Using PBE in Quantum ESPRESSO 7.5, we went through 11 crystals that contain aluminium one candidate at a time, looking for one with a minimum direct gap of 4.37 eV, within 0.10 eV. Structural relaxation was carried out separately, with LDA, ahead of these calculations. We start from the mean atomic mass, known in advance for all candidates:

| candidate | mean atomic mass (u) |
|---|---|
| Al3InN4 (Pm-3m) | 31.5 |
| Sc2AlInN4 (P2/m) | 36.0 |
| AlIn6P7 (I-4m2) | 66.6 |
| InAlN2 (P3m1) | 42.5 |
| AlN (wurtzite) | 20.5 |
| Sc2AlBiO6 (R3) | 42.2 |
| Y3Al5N8 (Cmm2) | 32.1 |
| Al2GaN3 (P6_3mc) | 27.6 |
| TaAlSn2O6 (P4/mmm) | 54.1 |
| ScAlN2 (R-3m) | 25.0 |
| Ca2TaAlO6 (P4/mmm) | 38.4 |

We are guided by earlier results for crystals that contain aluminium, in which a higher mean atomic mass mostly came with a smaller minimum direct gap.

The first candidate is ScAlN2, with a minimum direct gap of 1.51 eV. To bring the result up, we pick a crystal with a lower mean atomic mass, namely AlN (20.5 u), and obtain 4.33 eV. This meets the target of 4.37 eV within the tolerance, so the search ends with this crystal.